At which pressure does the band gap of NbAlO4 (P-4m2) come to 2.277 eV, within 0.008 eV? This is answered by PBEsol calculations carried out in GPAW 26.7.0. Only 0, 5, 10 and 20 GPa are supported as settings for new runs.

Starting at 0 GPa, the result is 2.250 eV. The opening run at the outermost setting gave too low a value. The search was accordingly continued on the only side left, with 10 GPa, for which 2.330 eV was obtained. The linear estimate based on the last two runs is 3.4 GPa. Taking the nearest available setting, 5 GPa, yields 2.292 eV. The target of 2.277 eV is bracketed by the adjacent settings 0 GPa and 5 GPa, neither of which is close enough. The best available result is therefore 2.292 eV, from 5 GPa. A straight line between the two results reaches 2.277 eV at approximately 3.2 GPa.